The goal here is to find, among 13 crystals that contain zinc, a crystal with an elastic constant C11 of 57.06 GPa, within 3.00 GPa. Each candidate is calculated separately with PBE+D3 in SIESTA.

From earlier calculations, the candidates have the following values of mean nearest-neighbour distance.

```
candidate     structure  mean nearest-neighbour distance (Å)
Zn4TeSe3          P-43m                               2.4847
Zn2TeSe            P3m1                               2.5304
ZnSnAs2           I-42d                               2.5162
Ba2ZnHgO4        P4/mmm                               2.1869
ZnCdSeS            P3m1                               2.4446
ZnCu2GeTe4        I-42m                               2.5842
ZnO            wurtzite                               1.9956
ZnTe        zinc blende                               2.6693
MgZnSe2             R3m                               2.5018
MgZnPF            P-6m2                               2.2960
ZnCu2GeSe4        I-42m                               2.4138
Zn3CdO4            P3m1                               2.0068
Zn3CdSe4           P3m1                               2.4933
```

In earlier results for crystals that contain zinc, the mean nearest-neighbour distance and the elastic constant C11 mostly move in opposite directions, so a larger mean nearest-neighbour distance points to a lower elastic constant C11. This guides the choice. A first calculation for Ba2ZnHgO4 gives 112.17 GPa. Since the result is above the target, we look for a larger mean nearest-neighbour distance. ZnSnAs2, at 2.5162 Å, gives 86.36 GPa. The value lies above the target. We therefore choose a crystal with a larger mean nearest-neighbour distance, namely ZnTe (2.6693 Å), which gives 57.01 GPa. The search ends here, as this crystal matches what we were looking for.